### Selecting crystals of space group P2/m by their Debye temperature: a worked example

We search 11 crystals of space group P2/m for one with a Debye temperature of 212.5 K, within 10.0 K. One candidate at a time is calculated with SevenNet-0 in SevenNet 0.13.0.

The table below lists the mean nearest-neighbour distance for each candidate. These values come from earlier calculations.

| candidate | mean nearest-neighbour distance (Å) |
|---|---|
| TaNb3S8 | 2.401 |
| TaW2Mo | 2.744 |
| TaNb3Se8 | 2.579 |
| MgCdB4C4 | 1.763 |
| Fe2NiPt3 | 2.577 |
| TaNb3O8 | 2.006 |
| Cu3Ag3Au2Sn4 | 2.761 |
| Ca4Li7Al | 3.077 |
| ZrW2MoN4 | 2.191 |
| Mg2ZnCd3Se6 | 2.643 |
| NaLiSc2F8 | 2.126 |

To decide which candidate to try, we use what is known about crystals of space group P2/m. Earlier results show that those with a larger mean nearest-neighbour distance mostly have a lower Debye temperature.

The first candidate is Cu3Ag3Au2Sn4. Its Debye temperature comes out as 116.0 K. The value is short of the target, so a crystal with a smaller mean nearest-neighbour distance comes next. For TaNb3S8, with 2.401 Å, the result is 262.6 K. Linear estimate: a mean nearest-neighbour distance of about 2.524 Å. Nearest candidate left: Fe2NiPt3, with 2.577 Å. Result: 256.3 K. This is too high, so the next candidate should have a larger mean nearest-neighbour distance. We take TaW2Mo, whose mean nearest-neighbour distance is 2.744 Å. It gives 219.2 K. The result lies within the tolerance around the target, which makes this crystal the answer to the search.